This search looks for the biaxial strain in the (001) plane that brings the strain normal to the plane of LiInO2 (I4_1/amd) to 6.265 %. A deviation of up to 0.500 % is accepted. All runs use PBEsol in VASP 6.6.1. Calculations could be carried out at -3, -1.5, +1.5 and +3 % and at no other settings.

The starting point is +3 %. It gives -3.906 %.

The result so far is too low. It is known that a crystal that is stretched in a plane usually gets thinner across it. The next run therefore uses -1.5 %. It gives 2.753 %.

A linear estimate from the last two points puts the target near -3.9 %. We run at -3 %, the closest setting available. The result is 6.428 %.

The result is within the tolerance. No further runs are needed.